Density of RuO2 (rutile) as a function of biaxial strain in the (001) plane

At which biaxial strain in the (001) plane does the density of RuO2 (rutile) reach 7.253 g/cm³, within 0.010 g/cm³? Calculations with PET-OMAD-S in UPET answer this. Runs are possible only at -1, 0, +1 and +2 %.

The search begins with a run at 0 %, which gives 7.157 g/cm³.

The current value is too low. The next setting follows from physics, because stretching a crystal usually lowers its density. We choose −1 %. It yields 7.253 g/cm³. This is within the tolerance of the target, 7.253 g/cm³. The search ends here, after two runs.